## Target mean nearest-neighbour distance for CsCaBr3 (cubic perovskite): search over pressure

For CsCaBr3 (cubic perovskite), the pressure giving a mean nearest-neighbour distance of 3.1218 Å within 0.0100 Å is located by calculations with PBE in GPAW 26.7.0. Calculations are available only at the following settings: 0, 1.5, 3 and 6 GPa.

Run 1 is made at 6 GPa and gives 2.9278 Å. It is known that pressure usually brings the atoms closer together. As the value was too low, the search moved to 1.5 GPa, and the result was 3.0570 Å. The linear estimate from the last two runs is about -0.8 GPa. The run is made at 0 GPa, the nearest available setting, and gives 3.1246 Å. The result agrees with the target of 3.1218 Å within the tolerance, so no further runs were made.

All runs are collected in the following table in the order of execution.

| pressure (GPa) | mean nearest-neighbour distance (Å) |
|---|---|
| 6 | 2.9278 |
| 1.5 | 3.0570 |
| 0 | 3.1246 |